The aim was to find the biaxial strain in the plane normal to [001] at which the volume per atom of Ir (fcc) reached 14.44 Å³, within 0.04 Å³. Calculations with PBE in the unnamed plane-wave code were used. Runs were possible only at -3, -2, -1.5, -1, -0.5, 0, +0.5, +1, +2, +2.5 and +3 %.

The first run, at 0 %, gave 14.51 Å³.

It is known that stretching a crystal usually gives it more volume. Because the current value was too high, −0.5 % was chosen next. It gave 14.42 Å³.

This met the target: at −0.5 % the result was 14.42 Å³, after two runs.